# Finding the biaxial strain in the (0001) plane at which Mo2Se3S (P-3m1) reaches a target in-plane stress

The aim is to find the biaxial strain in the (0001) plane at which Mo2Se3S (P-3m1) has an in-plane stress of 3.39 GPa, to within 0.40 GPa. The runs use PBE+D3(BJ) in VASP. Keep in mind that runs are restricted to -1.5, -0.75, +0.75 and +1.5 %.

At +0.75 %, the result is 1.71 GPa.

We are too low at the moment. Since more stretching needs more tensile stress, +1.5 % is the sensible next step. It comes out at 3.33 GPa. Close enough to the target of 3.39 GPa. The search ends after two runs.